**Finding a crystal with a given band gap among crystals of space group P2_1/c**

Take 11 crystals of space group P2_1/c. We look for a band gap of 1.74 eV, with a tolerance of 0.20 eV. We calculate one crystal after another with r2SCAN+rVV10 in VASP.

Here is the mean nearest-neighbour distance of each candidate. We know these from earlier calculations.

```
candidate  mean nearest-neighbour distance (Å)
ZrO2                                     2.089
GeSnS3                                   2.297
GeSnSe2                                  2.611
GeSnS2                                   2.477
HCCl2                                    1.433
PdN2O6                                   1.335
ZnGe2H6                                  1.635
SnHCl2                                   2.022
PdSe2                                    2.416
SiHCl2                                   1.761
ZnH6C2                                   1.189
```

For crystals of space group P2_1/c, a larger mean nearest-neighbour distance mostly goes with a smaller band gap. That is what earlier results show. So it guides which candidate we pick.

We calculate PdSe2 first and get 0.44 eV. The result is too low, so the next mean nearest-neighbour distance should be smaller. ZrO2 has 2.089 Å. It gives 4.14 eV. The last two results define a straight line. That line reaches the target near a mean nearest-neighbour distance of 2.301 Å. So we take GeSnS3, at 2.297 Å, and get 1.64 eV. This meets 1.74 eV within the tolerance. So the search has found its crystal.